The question is at which strain along [001] under uniaxial stress the density of TiN (rock salt) reaches 5.24 g/cm³, within 0.01 g/cm³. We answer it with PBE calculations in VASP. Keep in mind that the calculations are available at -3, -1.5, 0, +1.5 and +3 % and at no other settings.

At 0 %, the result is 5.35 g/cm³.

The current value is too high, and stretching a crystal usually lowers its density. This points to +3 % as the next setting. The run gives 5.24 g/cm³.

That result is close enough to the target, and the search ends.